PET-OMAD-S calculations in UPET, one candidate at a time, are used to find which of 15 crystals of three elements reaches a longitudinal speed of sound of 4.0 km/s within 0.2 km/s.

Previously calculated mean nearest-neighbour distances of the candidates are given below.

| candidate | mean nearest-neighbour distance (Å) |
|---|---|
| NaAsSe2 (R3m) | 2.777 |
| ZrTi3Si4 (Pmmm) | 2.631 |
| MgTiSe3 (R-3) | 2.559 |
| La2SiGe (Amm2) | 2.847 |
| Pd4Si3Ge (Pm) | 2.446 |
| Cu3SbTe4 (P-43m) | 2.694 |
| Sc2Al3Ga (R-3m) | 2.794 |
| TiTaN2 (P-6) | 2.030 |
| BaPdTe (I4_1md) | 2.957 |
| RbKTe (half-Heusler) | 3.584 |
| ScPb3Se4 (Pm-3m) | 2.978 |
| Zr5Al2C3 (R-3m) | 2.423 |
| NaLiSe (P4/nmm) | 2.688 |
| B2PN (P-4m2) | 1.731 |
| LuTiRu2 (Heusler) | 2.739 |

Earlier results show that crystals of three elements with a larger mean nearest-neighbour distance mostly have a lower longitudinal speed of sound. The selection follows this trend. First, ZrTi3Si4 is calculated: 6.1 km/s. The value is too high. BaPdTe, with a larger mean nearest-neighbour distance (2.957 Å), gives 3.4 km/s. The linear estimate is a mean nearest-neighbour distance of about 2.885 Å. La2SiGe, whose mean nearest-neighbour distance is 2.847 Å, comes nearest and gives 4.0 km/s. This crystal fulfils the requirement, and the search is complete after three runs.